Matching the strain normal to the plane of LaFe3Si2 (P6/mmm) to a target by changing the biaxial strain in the (0001) plane

We search for the biaxial strain in the (0001) plane that brings the strain normal to the plane of LaFe3Si2 (P6/mmm) to -0.69 % ± 0.20 %. All runs use MACE-MPA-0 in MACE 0.3.16. The available settings are -2.4, -1.2, +1.2 and +2.4 %. No other settings can be run.

The search begins at -1.2 %, which gives 0.71 %. The value so far is too high. Since a crystal that is stretched in a plane usually gets thinner across it, the next setting is +1.2 %. It gives -0.79 %.

This is within the tolerance, so the search ends. By interpolation, a value of exactly -0.69 % corresponds to about +1.04 %.